# A target ionisation energy among films that contain zinc

We seek a crystal with an ionisation energy of 5.898 eV, within 0.070 eV, among 9 films that contain zinc. Each candidate is calculated in turn with r2SCAN, using VASP.

The table below lists the mean nearest-neighbour distance for each candidate. These values come from earlier calculations.

| candidate | crystal structure | film | mean nearest-neighbour distance (Å) |
|---|---|---|---|
| ZnSiO3(11-20) | R3m | 11.0 Å | 1.748 |
| ZnCdHgTe3(010) | Imm2 | 4.5 Å | 2.678 |
| MgZn2O3(010) | Imm2 | 9.7 Å | 1.922 |
| Zn2CdSeS2(11-20) | P3m1 | 7.9 Å | 2.348 |
| Zn2BeSeS2(010) | Imm2 | 5.6 Å | 2.185 |
| LaZnSbO(100) | P4/nmm | 4.2 Å | 2.419 |
| MgZnSeS(11-20) | R3m | 6.0 Å | 2.351 |
| ZnF2(001) | rutile | 4.7 Å | 1.882 |
| La2ZnNiO6(11-20) | R-3 | 5.5 Å | 1.959 |

Earlier results for films that contain zinc show that the mean nearest-neighbour distance and the ionisation energy mostly move in opposite directions. This trend guides the choice of candidates.

1. For the first candidate, ZnF2(001), the ionisation energy is 7.987 eV.
2. This result is too high. A crystal with a larger mean nearest-neighbour distance is taken next. This is LaZnSbO(100), with a mean nearest-neighbour distance of 2.419 Å, and it gives 3.683 eV.
3. A linear estimate based on the two most recent results suggests a mean nearest-neighbour distance of about 2.143 Å. The nearest remaining crystal is Zn2BeSeS2(010), whose mean nearest-neighbour distance is 2.185 Å. It gives 5.886 eV.

This is the crystal that was looked for. No further candidate needs to be examined.